At which pressure does the volume per atom of CrW3O12 (Cm) reach 13.094 Å³, within 0.070 Å³? To answer this, we ran PET-OMat-S calculations in UPET 0.3.1. Keep in mind that results exist only at 0, 10, 15 and 20 GPa.

The first run, at 0 GPa, gives 14.146 Å³. So far the result is too high. We know that pressure lowers the volume per atom, so the search moves to 15 GPa. That run gives 13.091 Å³.

That result is within the tolerance, which ends the search. By interpolation between runs, the setting for exactly 13.094 Å³ is about 14.96 GPa.